The task: among 14 crystals of space group P-1, find one with a volume per atom of 9.23 Å³, within 1.00 Å³. Each candidate is calculated in turn with PBEsol in the unnamed plane-wave code. For every candidate, the mean atomic mass is known in advance:

| candidate | mean atomic mass (u) |
|---|---|
| ScAl3N4 | 22.7 |
| Ru | 101.1 |
| Sn | 118.7 |
| BH8C2N | 4.7 |
| YAl3N4 | 28.2 |
| C | 12.0 |
| Rb | 85.5 |
| Al2Ru | 51.7 |
| Hf | 178.5 |
| Se | 79.0 |
| Sb | 121.8 |
| Na | 23.0 |
| Nb | 92.9 |
| Al | 27.0 |

For crystals of space group P-1, earlier results help. When the mean atomic mass is higher, the volume per atom is mostly larger as well. The choice follows this trend.

First up: Hf, with a volume per atom of 21.54 Å³. Too high. We move to a lower mean atomic mass and pick Sn (118.7 u). The result is 26.26 Å³. The result for Sn moved away from the target. The rule of thumb failed here. Mean atomic mass is not all that counts. The search goes on. To bring the value down, the next candidate should have a lower mean atomic mass. The choice is Se, at 79.0 u, which gives 30.39 Å³. Se did not follow the trend. Its result lies further from the target. Clearly mean atomic mass is only part of the picture. The search goes on. Since the value exceeds the target, the next candidate was chosen with a lower mean atomic mass. This is YAl3N4, at 28.2 u, and the result was 11.75 Å³. Next comes a linear estimate: a mean atomic mass of about 21.3 u. That points to ScAl3N4, whose mean atomic mass is 22.7 u. It gives 10.60 Å³. Above target, so the search turns to a lower mean atomic mass. C has 12.0 u and gives 9.42 Å³. That is close enough to 9.23 Å³. The search ends after six runs.